Finding the biaxial strain in the (001) plane at which MgW (Cmmm) reaches a target in-plane stress

The question addressed here is which biaxial strain in the (001) plane brings the in-plane stress of MgW (Cmmm) to 4.694 GPa, to within 0.500 GPa, and it is answered by a series of PBEsol calculations with GPAW. Within the present set of calculations, the setting can take only the values -1.5, -0.75, +0.75 and +1.5 %, and values in between are not accessible.

The search opens with a run at −0.75 %, which gives −3.196 GPa. As the current result is too low and more stretching needs more tensile stress, the search continues on the side this indicates, with +1.5 %. That run gives 5.679 GPa. Since the results at −0.75 % and +1.5 % bracket the target, we continue at +0.75 %, which lies between them, and obtain 2.953 GPa. The search ends without a setting that satisfies the tolerance. Settings +0.75 % and +1.5 % are neighbours and their results enclose the target of 4.694 GPa, yet both miss it by more than allowed. Interpolating linearly between them places the target near +1.23 %, while the closest actual result, 5.679 GPa, belongs to +1.5 %.

The following table gives every run of the procedure in the sequence in which it was performed.

| strain (%) | in-plane stress (GPa) |
|---|---|
| −0.75 | −3.196 |
| 1.5 | 5.679 |
| 0.75 | 2.953 |